A lattice parameter a of 4.022 Å, within 0.010 Å, is the target of this search among 10 crystals of space group R3m that contain nitrogen. For each candidate, the lattice parameter a is obtained from a separate MACE-MPA-0+D3(BJ) calculation in MACE 0.3.16.

For all candidates, the mean atomic mass is available in advance, as listed below.

```
candidate	mean atomic mass (u)
MgSiN2	20.1
ZnSiN2	30.4
Y2Al2InN5	41.7
Al2PN	24.7
ZnSnN2	53.0
ZnGeN2	41.5
SiGeN2	32.2
In4P3N	70.8
Y2GaInN4	52.3
YSc3InN5	40.9
```

The choice of candidates is guided by earlier results for crystals of space group R3m that contain nitrogen, in which a higher mean atomic mass mostly goes with a larger lattice parameter a. As the first candidate, SiGeN2 is calculated, and its lattice parameter a comes out as 2.956 Å. A higher mean atomic mass is sought in the next candidate because the last result lies below the target. This leads to In4P3N, with 70.8 u, which gives 4.024 Å. With this result inside the tolerance, the crystal is identified as the one sought, after two runs.